Finding the pressure that gives Sr2TiSnO6 (P4/mmm) the wanted lattice parameter c

The question for Sr2TiSnO6 (P4/mmm) is at which pressure its lattice parameter c reaches 4.014 Å, within 0.005 Å. I am answering it with rigid-ion Morse calculations in LAMMPS. My runs are restricted to 0, 4, 8 and 16 GPa.

I started at 4 GPa, which gives 3.986 Å.
The value so far was too low. Since pressure usually shortens the lattice parameters, I moved to 0 GPa, on the side this points to, and obtained 4.017 Å.
That is close enough to the target of 4.014 Å, and the search ends here.
The runs, interpolated, give about 0.39 GPa as the setting for exactly 4.014 Å.